Aim: find the pressure at which N (Immm) has a band gap of 7.696 eV, within 0.060 eV. Method: MS0, run in VASP. The structures used here were relaxed in advance at the HSE06+D3 level. No setting other than 0, 1.5, 3 and 6 GPa can be run.

At 0 GPa, the first calculation gives 8.242 eV. 3 GPa comes next and gives 7.533 eV. The opening run, made at the end of the range, came out too high, which left only one direction to search. The target lies between the results at 0 GPa and 3 GPa, so the next run is at 1.5 GPa. It gives 7.822 eV. No setting meets the tolerance. The target of 7.696 eV lies between the results for 1.5 GPa and 3 GPa, which are neighbouring settings, but neither is close enough. The nearer is 1.5 GPa, at 7.822 eV. A straight line between the two results reaches 7.696 eV at about 2.2 GPa.